# A search among crystals of space group Cmmm for a prescribed mean nearest-neighbour distance

Calculations with PBEsol+D3(BJ) in SIESTA are used to identify which of 8 crystals of space group Cmmm has a mean nearest-neighbour distance of 2.657 Å, within 0.030 Å. The candidates are treated one at a time. The following table gives the mean atomic mass of every candidate, which is known in advance.

| candidate | mean atomic mass (u) |
|---|---|
| SnSiO4 | 35 |
| GeSnO4 | 43 |
| Mg5ZnO6 | 24 |
| LiBiBr2Cl2 | 74 |
| Ca8Bi4SO | 86 |
| Mg3ZnO4 | 25 |
| Si3GeO8 | 24 |
| ZnHgF4 | 57 |

For crystals of space group Cmmm, earlier results indicate that the mean nearest-neighbour distance is mostly larger where the mean atomic mass is higher. The choice of the next candidate follows this.

The first crystal calculated is Mg5ZnO6, with the result 2.096 Å.

The result lies below the target. Moving to a higher mean atomic mass, the next candidate is LiBiBr2Cl2, at 74 u, and it gives 2.646 Å.

This crystal is the one looked for, and no further candidates need to be examined.